To find a crystal with an effective electron mass of 0.37 mₑ (within 0.02 mₑ) among 13 crystals that contain gallium, I ran mBJ calculations in VASP, one candidate after another. For the geometries, I used structures that had been relaxed with PBEsol beforehand. Here are the band gaps of the candidates, as known from previous calculations:

```
candidate,band gap (eV)
Y2AlGaO6 (P-6m2),5.001
Mg2Al3GaO8 (Cm),5.529
Ga3In3Sb3AsP2 (Pm),0.449
ScAl6GaN8 (C2/m),3.671
AlGa2InSb4 (Cm),0.595
Zn2Al3GaO8 (R-3m),5.466
Y2Al3GaN6 (Cm),3.440
GaAlP2 (P3m1),2.353
AlGaInP3 (P3m1),2.004
LiGaS2 (P3m1),1.933
GaBN2 (P3m1),4.216
AlGaCu2O4 (P-3m1),1.730
AlGa3In2P6 (Cm),2.054
```

I chose candidates with one trend in mind: in earlier results for crystals that contain gallium, those with a larger band gap tend to have a larger effective electron mass. First up was GaAlP2, at 0.33 mₑ. Too low, so I moved to a crystal with a larger band gap, namely Y2Al3GaN6 (3.440 eV), which gave 0.38 mₑ. So this is the crystal in question, and the search ended after two runs.